## Screening crystals of space group P-6m2 for a chosen elastic constant C12

This section searches 13 crystals of space group P-6m2 for an elastic constant C12 of 362 GPa, within 6 GPa. Each candidate is calculated in turn with MACE-MPA-0+D3(BJ) in MACE. The following table gives the volume per atom of each candidate. The values come from earlier calculations.

| candidate | volume per atom (Å³) |
|---|---|
| AlGaB2N4 | 10.9 |
| Al2GaInSe6 | 24.1 |
| GaInSeS | 26.0 |
| Y2GaInO6 | 13.5 |
| Lu2YGaO6 | 13.4 |
| Ga2SeS | 23.5 |
| Y2GaInSe6 | 27.2 |
| Y2GaInS6 | 23.4 |
| AlGaIn2S6 | 20.6 |
| WMoSe4 | 20.5 |
| AlInAg2O4 | 13.0 |
| WMoTe2S2 | 20.8 |
| Sc2ZnSnO6 | 12.3 |

Within crystals of space group P-6m2, the elastic constant C12 is mostly lower where the volume per atom is larger. This rule from earlier results directs the search.

1. Y2GaInO6 is calculated first. It gives 119 GPa.
2. Too low a value calls for a smaller volume per atom. The next candidate is AlGaB2N4, at 10.9 Å³. The result is 360 GPa.

The result matches the target of 362 GPa within the tolerance. The search ends with this crystal.